To find which of 9 films that contain gallium reaches a band gap of 0.817 eV within 0.060 eV, the candidates are calculated one after another with the unnamed plane-wave code at the PBE level.

The table below lists the mean nearest-neighbour distance of each candidate, taken from earlier calculations.

```
candidate          crystal structure    film  mean nearest-neighbour distance (Å)
LaGa2Ni(100)                    Cmmm   6.4 Å                                2.602
Al3GaInAs5(11-20)                R3m   8.2 Å                                2.480
GaAlAs2(100)                  Pmn2_1  10.1 Å                                2.465
Ga2CO(11-20)                    P3m1   5.0 Å                                1.937
GaP(10-10)                  wurtzite  13.5 Å                                2.349
AlGaIn2P4(11-20)                P3m1   6.1 Å                                2.425
AlGaO3(11-20)                    R-3   9.9 Å                                1.864
La2AlGa3Ni2(100)                Cmmm  10.6 Å                                2.608
GaAs(10-10)                 wurtzite  10.5 Å                                2.451
```

Earlier results for films that contain gallium point to a common trend: where the mean nearest-neighbour distance is larger, the band gap is mostly smaller. This relation guided the choice of candidates.

GaP(10-10) is taken as the first candidate and yields 1.375 eV. As the result exceeds the target, the search turns to a crystal with a larger mean nearest-neighbour distance, namely LaGa2Ni(100) (2.602 Å), and obtains 0.000 eV. A straight line through the last two points indicates a mean nearest-neighbour distance of about 2.452 Å, and GaAs(10-10), whose mean nearest-neighbour distance of 2.451 Å is the nearest among the rest, returns 0.879 eV. Drawing a straight line through the two most recent results places the target at a mean nearest-neighbour distance of roughly 2.462 Å, which leads to GaAlAs2(100) (2.465 Å) and a result of 0.846 eV. This value matches the target of 0.817 eV within the tolerance, so this crystal is the one sought.